At what biaxial strain in the (001) plane does the static permittivity of MgZnO2 (P4/mmm) come to 19.07, within 0.60? Calculations with PBE in VASP 6.6.1 will settle this. It is worth stating the constraint explicitly: the only settings available for runs are 0, +1, +2 and +3 %.

At 0 %, the starting point, the result is 17.68. The first run used a setting at one end of the available range, and its value came out too low. Only settings on one side remain, so the next run uses +2 %. It gives 23.04. The target lies between the results at 0 % and +2 %, so we try +1 %, which lies between them. It gives 19.45. With this the target of 19.07 is reached within the tolerance, and the search ends after three runs. If we interpolate between the runs, the value of exactly 19.07 falls near +0.79 %.